Tuning the density of V3Bi3N8 (Pm) by strain along [100] under uniaxial stress

Problem: for V3Bi3N8 (Pm), which strain along [100] under uniaxial stress brings the density to 6.335 g/cm³ within 0.004 g/cm³? Each trial is a PBE calculation in the unnamed plane-wave code. We may compute the crystal at -2.4, -1.6, -0.8 and 0 % and at no other setting.

Run 1, at 0 %, gives 6.305 g/cm³. With the value too low and given that stretching a crystal usually lowers its density, the search moves to −1.6 %. Result: 6.366 g/cm³. Drawing a straight line through the last two points puts the target near −0.79 %. We run the nearest setting, −0.8 %, and get 6.336 g/cm³. The result meets the target 6.335 g/cm³ within the tolerance, so no further run is needed.